**Finding the share of O replaced by N that gives AlGa3O6 (Cm) a chosen gap between filled and empty levels**

The task is to find the share of O replaced by N at which AlGa3O6 (Cm) has a gap between filled and empty levels of 0.292 eV, within 0.040 eV, using PBEsol in VASP. Calculations are available only at 0, 4.17, 8.33 and 16.67 %.

The search starts at 16.67 %, which gives 0.000 eV.

Too low at the end of the range: the first run leaves only one side to search. Running 4.17 % next gives 0.389 eV.

A straight line through the last two runs reaches the target at about 7.3 %. The nearest available setting, 8.33 %, gives 0.210 eV.

The target of 0.292 eV falls between the results for the adjacent settings 4.17 % and 8.33 %, and neither is within the tolerance. Interpolation gives about 6.4 %. Of the settings available, 8.33 % is closest, with 0.210 eV.